## Candidates among crystals of four elements for a wanted mean nearest-neighbour distance

The question was which of these 11 crystals of four elements has a mean nearest-neighbour distance of 2.96 Å, give or take 0.04 Å. I ran the candidates one by one with PBE+D3 in CP2K.

Each candidate's mean atomic mass was already available:

\begin{tabular}{lr}
\hline
candidate & mean atomic mass (u) \\
\hline
In2GeSnO6 (R3) & 51.70 \\
BaSrAu4O8 (I-4) & 81.49 \\
KLiAgI3 (Pmm2) & 89.10 \\
LiAgSnSb2 (P-4m2) & 95.41 \\
RbPbI2Br (P4/mmm) & 125.27 \\
AlGaIn2P4 (Pmm2) & 56.28 \\
Al5GaAs2N4 (P31m) & 34.21 \\
AlGaInP3 (P3m1) & 50.74 \\
SrAlSiH (P3m1) & 35.92 \\
AlGaSbN (R3m) & 58.12 \\
Mg3Bi2S2Cl8 (C2/m) & 55.91 \\
\hline
\end{tabular}

Earlier results help here. For crystals of four elements, those with a higher mean atomic mass mostly show a larger mean nearest-neighbour distance. So the mean atomic mass guides the search.

First up was SrAlSiH. The result was 2.11 Å.

That is too low, so I picked a crystal with a higher mean atomic mass: KLiAgI3, at 89.10 u. It gave 2.94 Å.

That matches 2.96 Å within the tolerance. This is the one. It took two runs.